### Which biaxial strain in the (0001) plane puts the effective hole mass of RbBe2BO3F2 (R32) where we want it

At what biaxial strain in the (0001) plane does RbBe2BO3F2 (R32) reach an effective hole mass of 1.80 mₑ, to within 0.04 mₑ? Calculations with PBEsol in VASP 6.6.1 can settle this. The settings available are -3.6, -2.4, -1.2 and 0 %. No other values can be run.

At 0 % the result is 2.51 mₑ.

Too high on the first try, and that try was already at one end of the range. So the remaining candidates all lie on one side, and the next run uses −1.2 %, giving 2.07 mₑ.

Drawing a straight line through the last two points puts the target near −1.9 %. The closest setting I can use is −2.4 %, and it gives 1.82 mₑ.

The result is within the tolerance around the target, which ends the search after three runs.